For Mg3ZnSeS3 (Pmm2), the biaxial strain in the (001) plane yielding a band gap of 2.50 eV to within 0.01 eV is sought. PBEsol calculations with VASP are used for this purpose. No settings other than -3, -2, -1 and 0 % were available for the calculations.

The search is started at 0 %, where 2.52 eV is obtained.

The value from the first run at an extreme setting was found to be too high, which left settings on one side only. -2 % was taken next and gave 2.47 eV.

The target is estimated at roughly -0.8 % by a straight line through the last two points. The calculation is performed at the nearest available setting, -1 %, giving 2.50 eV.

The result falls within the tolerance, and the search was terminated at this point.